Matching a wanted ionisation energy within a set of single layers

In this section, 8 single layers were searched for one with an ionisation energy of 5.479 eV to within 0.030 eV. The runs were made one after another with PBEsol in VASP. The table below lists the band gap of the candidates, taken from earlier calculations.

| candidate | band gap (eV) |
|---|---|
| ZnBi2S4 | 1.15 |
| SiAs | 1.46 |
| ZrHf2Se2S4 | 0.70 |
| CrAlBr6 | 1.77 |
| ZrHfSnSe5S | 0.47 |
| Hf2TeSe3 | 0.00 |
| BaBi2Te4 | 1.12 |
| Hf4TeSe3S4 | 0.30 |

Among single layers, a larger band gap had mostly gone with a higher ionisation energy in earlier results. The choice of candidates followed this trend.

1. The first crystal calculated was Hf2TeSe3. Its ionisation energy came out at 4.973 eV.
2. As the value was below the target, ZrHf2Se2S4 was calculated next, having a larger band gap, 0.70 eV. It gave 5.871 eV.
3. A straight line through the last two results put the target at a band gap of about 0.39 eV. Of the candidates left, ZrHfSnSe5S came nearest, at 0.47 eV, and it gave 5.810 eV.
4. As the value was above the target, Hf4TeSe3S4 was calculated next, having a smaller band gap, 0.30 eV. It gave 5.305 eV.

The search ended without a match. Taken together with the rule that had guided it, the results indicated that the desired crystal would have its band gap between 0.30 eV and 0.47 eV, yet none of the candidates still untried fell within that range. The nearest value obtained was that of Hf4TeSe3S4, at 5.305 eV.